### Picking a crystal by minimum optical phonon frequency among crystals that contain gallium

I wanted one of 10 crystals that contain gallium with a minimum optical phonon frequency of 47.36 cm⁻¹, within 4.00 cm⁻¹. The candidates were calculated one by one with r2SCAN in VASP 6.6.1. Here are the candidates with their known mean atomic mass:

| candidate | structure | mean atomic mass (u) |
|---|---|---|
| Ga4SbP3 | P-43m | 62 |
| GaAgO2 | R-3m | 52 |
| VGa2 | P6/mmm | 63 |
| ScAl2GaN4 | P2/m | 28 |
| ScGa3C3 | P-6m2 | 41 |
| Al2GaN3 | Immm | 28 |
| GaN | R-3m | 42 |
| ScGaPt2 | Heusler | 126 |
| Ga4AsP3 | P-43m | 56 |
| Ga4Sb2AsP | P3m1 | 79 |

Earlier results for crystals that contain gallium show that a higher mean atomic mass mostly goes with a lower minimum optical phonon frequency, so that's a useful guide for picking the next candidate.

I started with ScAl2GaN4, which gives 157.38 cm⁻¹.

Too high. Moving to a higher mean atomic mass, the next candidate is Ga4Sb2AsP (79 u), which gives 47.75 cm⁻¹.

This crystal fits 47.36 cm⁻¹, which means the search is over after two runs.